## Finding the pressure at which Zn2GeSnO6 (R3) has the band gap we want

The goal is a band gap of 1.718 eV for Zn2GeSnO6 (R3), within 0.030 eV. We look for the pressure that gives it. The runs use PBE in VASP. The catch is that runs exist for 0, 4, 8, 12 and 16 GPa and for nothing in between.

At 0 GPa, the first run gives 1.577 eV. At the extreme setting used first, the computed value is too low. The remaining settings lie on a single side, and 4 GPa is taken next. It gives 1.723 eV. This is close enough to 1.718 eV. We are done, after two runs. Between the runs, interpolation gives about 3.86 GPa for a value of exactly 1.718 eV.